**Searching films with (0001) faces for a chosen ionisation energy**

The search covers 14 films with (0001) faces, looking for one with an ionisation energy of 6.01 eV, within 0.20 eV. Each candidate is calculated separately with PBEsol in VASP. Earlier calculations supply one number per candidate, the band gap:

<table>
<tr><th>candidate</th><th>crystal structure</th><th>film</th><th>band gap (eV)</th></tr>
<tr><td>Na3Sb(0001)</td><td>P6_3/mmc</td><td>9.5 Å</td><td>0.60</td></tr>
<tr><td>CaMg2Bi2(0001)</td><td>P-3m1</td><td>7.6 Å</td><td>0.68</td></tr>
<tr><td>MgSnO3(0001)</td><td>R-3</td><td>14.1 Å</td><td>2.91</td></tr>
<tr><td>Li3Bi(0001)</td><td>P6_3/mmc</td><td>8.5 Å</td><td>0.90</td></tr>
<tr><td>LiNbO3(0001)</td><td>R-3</td><td>4.7 Å</td><td>4.07</td></tr>
<tr><td>RbSn3(0001)</td><td>P6_3/mmc</td><td>10.7 Å</td><td>0.26</td></tr>
<tr><td>TlMo3Te3(0001)</td><td>P6_3/m</td><td>9.1 Å</td><td>0.15</td></tr>
<tr><td>Sn(0001)</td><td>P6_3/mmc</td><td>3.8 Å, H-capped</td><td>0.65</td></tr>
<tr><td>Y3AlO6(0001)</td><td>–</td><td>10 Å, Al at the surface</td><td>4.05</td></tr>
<tr><td>Ge(0001)</td><td>P6_3/mmc</td><td>6.6 Å, H-capped</td><td>0.68</td></tr>
<tr><td>AlCoO3(0001)</td><td>R-3</td><td>8.6 Å</td><td>1.19</td></tr>
<tr><td>Na3P(0001)</td><td>P6_3/mmc</td><td>13.2 Å</td><td>0.48</td></tr>
<tr><td>Ba3GaN3(0001)</td><td>P6_3/m</td><td>14.2 Å</td><td>0.52</td></tr>
<tr><td>Ga2Se3(0001)</td><td>R-3c</td><td>8.8 Å</td><td>0.46</td></tr>
</table>

A pattern from earlier results for films with (0001) faces helps here: those whose band gap is larger mostly have an ionisation energy that is higher.

1. We begin with Sn(0001). Its ionisation energy comes out as 4.91 eV.
2. The value is below the target, so the next choice is Li3Bi(0001), with a larger band gap of 0.90 eV, and it gives 3.03 eV.
3. The result for Li3Bi(0001) moved away from the target, against the rule of thumb, so band gap is not all that counts. The search continues. Since the result is too low, the search turns to Y3AlO6(0001), whose band gap is larger at 4.05 eV. Its result is 6.25 eV.
4. That is too high, so the next candidate should have a smaller band gap: MgSnO3(0001), at 2.91 eV. It gives 6.15 eV.

That matches the target of 6.01 eV within the tolerance, so the search ends with this crystal.